The task is to find which of 11 crystals of space group Im-3m has a volume per atom of 11.157 Å³, within 0.400 Å³. The volume per atom is calculated for one candidate at a time with MEAM in LAMMPS 22 Jul 2025.

Known values of the mean atomic mass for all candidates are given in the following table.

```
candidate  mean atomic mass (u)
Mn3Fe5                     55.5
Mn3Co5                     57.4
Al4Co3Ni                   42.9
Fe4Co3Ni                   57.4
Mn3Ni5                     57.3
Li3Mg5                     17.8
Fe5Ni3                     56.9
Al4CoNi3                   42.9
LiMg7                      22.1
Li7Mg                       9.1
Fe7Co                      56.2
```

Among crystals of space group Im-3m, a higher mean atomic mass has mostly been found together with a smaller volume per atom in earlier results. This trend is used to select candidates. The first candidate is Fe7Co. Its volume per atom comes out as 11.659 Å³. The result exceeds the target. The next candidate has a higher mean atomic mass: Mn3Co5 (57.4 u), which gives 11.282 Å³. This meets the target of 11.157 Å³, so the search ends with this crystal after two runs.